The task is to pick from 10 crystals that contain sulfur the one whose band gap is 1.62 eV, to within 0.08 eV. Each candidate in turn is calculated with HSE06@PBE, using GPAW. PBEsol was used for the relaxation that preceded these calculations.

The table gives the known mean atomic mass of each candidate.

<table>
<tr><th>candidate</th><th>mean atomic mass (u)</th></tr>
<tr><td>ZnS (P6_3mc)</td><td>49</td></tr>
<tr><td>Mg8Se3S5 (P3m1)</td><td>37</td></tr>
<tr><td>Mg3CdSe3S (R3m)</td><td>57</td></tr>
<tr><td>Al2PbS4 (Cccm)</td><td>56</td></tr>
<tr><td>TaNbS5 (P2/m)</td><td>62</td></tr>
<tr><td>NaLiAl2S4 (C222_1)</td><td>27</td></tr>
<tr><td>AlGaAg2S4 (I-4)</td><td>55</td></tr>
<tr><td>Zn3SeS2 (R3)</td><td>57</td></tr>
<tr><td>Cd8SeS7 (P3m1)</td><td>75</td></tr>
<tr><td>Cd3HgS4 (P-4m2)</td><td>83</td></tr>
</table>

A guide for crystals that contain sulfur: when the mean atomic mass is higher, the band gap is mostly smaller. Earlier results show this.

We start with AlGaAg2S4, which gives 2.64 eV. This lies above the target. We move to a higher mean atomic mass and pick Cd8SeS7 (75 u). It gives 1.63 eV. This crystal fits. No further candidate is needed.